My goal was a band gap of 3.18 eV for Si3GeSn2N8 (Pm), within 0.01 eV, by adjusting the strain along [001] under uniaxial stress. I did the calculations in GPAW 26.7.0 at the HSE06@PBE level. The structures themselves come from an earlier relaxation with r2SCAN. Of all the settings, only -2.4, -1.2, 0, +1.2 and +2.4 % are open to me for runs.

My first run, at −2.4 %, gave 3.11 eV.

The value from my first run was too low, and that run had used the last setting available in that direction. That left one side only, so I tried −1.2 % and got 3.15 eV.

The last two runs, joined by a straight line, point to about −0.3 %. I went with 0 %, the closest I could do, which gave 3.18 eV.

Close enough to the target, so I stopped here.

I have put all of these runs in a table below, in the order they were done.

```
strain (%)  band gap (eV)
−2.4                 3.11
−1.2                 3.15
0                    3.18
```